**Finding the strain along [0001] under uniaxial stress that gives MgSiO3 (R3c) the wanted transverse strain**

Here we search for the strain along [0001] under uniaxial stress that gives MgSiO3 (R3c) a transverse strain of 0.53 %, within 0.05 %. Each run is a calculation with PBE in ABINIT. We can only run the calculations at the following settings: -3, -1.5, +1.5 and +3 %. Values in between are not available.

Our first run is at +3 %. It gives −0.45 %. Our result is too low, so we need to move the setting. We know that a crystal that is stretched in one direction usually shrinks across it. That points us to −1.5 %, which gives 0.26 %.

If we draw a straight line through the last two results, it hits the target at about −3.2 %. We run the nearest available setting, −3 %, and get 0.55 %. This falls within the tolerance, so the search is finished.

The runs described so far are gathered in the table below, from first to last.

<table>
<tr><th>strain (%)</th><th>transverse strain (%)</th></tr>
<tr><td>3</td><td>−0.45</td></tr>
<tr><td>−1.5</td><td>0.26</td></tr>
<tr><td>−3</td><td>0.55</td></tr>
</table>